Problem: at which biaxial strain in the (001) plane does the density of TiO2 (Pbca) reach 4.02 g/cm³, within 0.01 g/cm³? Calculations with PBE in VASP answer this. Admissible settings: -4.5, -3, -1.5 and 0 %. No intermediate values can be computed.

At -4.5 %, the first run yields 4.21 g/cm³. With the value too high, the next setting is chosen on the side indicated by physics: stretching a crystal usually lowers its density. This gives -3 %, with the result 4.14 g/cm³. A line through the last two points meets the target at about -0.4 %. The run at 0 %, the nearest setting, yields 4.02 g/cm³. This meets the target 4.02 g/cm³ within the tolerance. The search ends, having taken three runs.